### Which thickness of a film with (001) faces gives SiGeN2O (P2_1) the wanted minimum direct gap

The minimum direct gap of SiGeN2O (P2_1) is to be brought to 3.04 eV (tolerance 0.01 eV) by varying the thickness of a film with (001) faces. Each run uses PBEsol in the unnamed plane-wave code. Only the following settings are open for runs: 4.8, 9.6, 14.4 and 19.2 Å.

Run 1, at 4.8 Å, gives 2.80 eV. The starting setting was the end of the available range, and its value was too low. The search can move in one direction only. Next: 9.6 Å, giving 2.94 eV. Not yet far enough. Continuing in the same direction to 19.2 Å gives 3.04 eV. The target was 3.04 eV, and this result is within tolerance. Done.